# Matching a target formation energy within crystals that contain indium

Problem: which of 13 crystals that contain indium has a formation energy of −0.797 eV/atom, within 0.060 eV/atom? The formation energy is calculated with r2SCAN in VASP 6.6.1, one candidate at a time.

Given data: the volume per atom of every candidate, taken from earlier calculations.

| candidate | structure | volume per atom (Å³) |
|---|---|---|
| Y2ScInN4 | Cccm | 13.40 |
| InBP2 | P3m1 | 18.14 |
| In2Pb | antifluorite | 32.79 |
| La2InRh2 | P4/mbm | 23.41 |
| Ga2In2Sb3As | Pm | 30.37 |
| In2AuSb3 | P-3m1 | 26.67 |
| YInP2 | P4/mmm | 22.28 |
| Ga2InAs3 | Pm | 24.56 |
| In4AsP3 | Pmm2 | 26.39 |
| CaIn2Sn | P4/mmm | 26.15 |
| AlIn6As5N2 | Cm | 23.32 |
| In3BSb2As2 | Amm2 | 27.41 |
| ScGa2InO6 | P-3m1 | 11.33 |

Guide for the choice: in earlier results for crystals that contain indium, the formation energy is mostly higher where the volume per atom is larger.

The first candidate is Ga2In2Sb3As, with a formation energy of −0.259 eV/atom. The result lies above the target, so CaIn2Sn, whose volume per atom is smaller at 26.15 Å³, is tried. It gives −0.401 eV/atom. By a linear estimate from the last two results, the target lies at a volume per atom near 14.38 Å³. Closest among the rest is Y2ScInN4, at 13.40 Å³, which gives −1.507 eV/atom. A straight line through the last two results puts the target at a volume per atom of about 21.58 Å³. Of the crystals left, YInP2 comes nearest (22.28 Å³) and gives −0.900 eV/atom. From the last two results, a linear estimate points to a volume per atom of about 23.79 Å³. Of the remaining crystals, La2InRh2, at 23.41 Å³, is nearest. It gives −0.797 eV/atom. This is the crystal that was looked for, so the search ends here.